Here is how I found the pressure at which BaInP (I4_1md) has a volume per atom of 28.12 Å³, to within 0.10 Å³. All runs were done with PBEsol in VASP 6.6.1. I should add that I can only run the calculations at 0, 1.5, 3 and 4.5 GPa and at nothing in between.

My starting point was 0 GPa, and the result there was 29.15 Å³.

The value so far was too high, and since pressure lowers the volume per atom, the next setting had to lie on the side that corrects this. I chose 3 GPa, which gave 27.29 Å³.

On a straight line through the previous two points the target falls at about 1.7 GPa. Taking the nearest setting, 1.5 GPa, gave 28.15 Å³.

Since this lies within the tolerance, the search was complete after three runs.